The thickness of a film with (10-10) faces at which the surface energy of Pt (hcp) reaches 1.330 J/m², within 0.010 J/m², is sought. It is determined by calculations with PBE in VASP 6.6.1. Runs are limited to the following settings: 4.8, 7.2, 9.6 and 12 Å.

The initial run is carried out at 9.6 Å and gives 1.080 J/m². This is too low. Since one run does not show which direction to take, a second run is made at 12 Å, giving 1.033 J/m². Since the last step increased the distance to the target, the search is turned to 7.2 Å, where 1.243 J/m² is obtained. The last step went in the right direction but not far enough, so 4.8 Å is tried next. It gives 1.326 J/m². The result agrees with the target, 1.330 J/m², to within the tolerance. The search is therefore stopped.